We search 12 films with (100) faces that contain sulfur for a minimum direct gap of 1.322 eV, within 0.070 eV. Each candidate needs its own calculation. These use r2SCAN in VASP 6.6.1.

The table below lists the mean nearest-neighbour distance of each candidate from earlier calculations.

```
candidate,crystal structure,film,mean nearest-neighbour distance (Å)
MgCd2S3(100),Pmn2_1,4.1 Å,2.41
CdPb2S3(100),Immm,8.0 Å,2.58
RbKS3(100),Cmc2_1,7.4 Å,2.51
ZrS2(100),Pca2_1,9.6 Å,2.47
Li2GePbS4(100),I-42m,13.0 Å,2.37
CsCSN(100),Pnma,4.1 Å,1.77
SnPbTeS(100),Pmmn,4.4 Å,2.72
ThSO(100),P4/nmm,5.9 Å,2.48
Cd5TeSe2S2(100),I-4m2,4.3 Å,2.55
InCd2CuS4(100),I-42m,11.3 Å,2.39
ZrHfS4(100),I-4m2,10.1 Å,2.43
Pb4TeSeS2(100),C2/m,21.1 Å,2.88
```

Among films with (100) faces that contain sulfur, a larger mean nearest-neighbour distance mostly goes with a smaller minimum direct gap. This is known from earlier results. It guides the choice of candidates.

We begin with Cd5TeSe2S2(100), which gives 1.885 eV. This is too high. So we pick a crystal with a larger mean nearest-neighbour distance: SnPbTeS(100), with 2.72 Å. It gives 1.348 eV. SnPbTeS(100) meets the target with 1.348 eV. The search took two runs.